We search 14 crystals of four elements for one with a maximum zone-centre phonon frequency without LO shift of 268 cm⁻¹, within 20 cm⁻¹. Each candidate is calculated separately with MACE-MPA-0 in MACE.

For each candidate, the volume per atom is known from earlier calculations:

| candidate | volume per atom (Å³) |
|---|---|
| CoNiIrSi6 (P3m1) | 13.986 |
| MgZnCd2S4 (P222_1) | 23.788 |
| V4AlGaB4 (Cmmm) | 10.240 |
| CsScPBr (R3m) | 30.865 |
| Ga2In2GeO8 (C2/m) | 12.960 |
| BaSr2Ti3O9 (Cmmm) | 12.543 |
| NbSnPb2Se6 (P4/mmm) | 28.494 |
| MnNi4Pd2Pt (Pmmm) | 13.067 |
| YAl2InN4 (Pmmm) | 11.588 |
| PtSnPbC (P3m1) | 21.515 |
| NbIrRu2O8 (Imm2) | 11.345 |
| ZrTiPb2O6 (I4/m) | 13.550 |
| YNbSN2 (P-6m2) | 15.233 |
| Hf2SnPb3O9 (P3m1) | 14.540 |

We use a trend from earlier results for crystals of four elements: where the volume per atom is larger, the maximum zone-centre phonon frequency without LO shift is mostly lower.

We calculate Hf2SnPb3O9 first and get 740 cm⁻¹. Above target. NbSnPb2Se6 has a larger volume per atom, 28.494 Å³, and gives 256 cm⁻¹. That is the crystal we were after. The search ends.